Finding the biaxial strain in the (0001) plane that gives Ru4SiGe3 (R3) a chosen volume per atom

We want to find the biaxial strain in the (0001) plane at which Ru4SiGe3 (R3) has a volume per atom of 13.64 Å³, give or take 0.04 Å³. To find it, we run PBEsol calculations in GPAW. The available settings are limited to -2, -1, 0, +1 and +2 %.

The first calculation is done at 0 %. It comes out at 13.80 Å³.
Our current value is too high, and stretching a crystal usually gives it more volume. The search therefore moves to -1 %, which gives 13.61 Å³.
The search is complete after two runs. The setting -1 % gives 13.61 Å³, which meets the target of 13.64 Å³.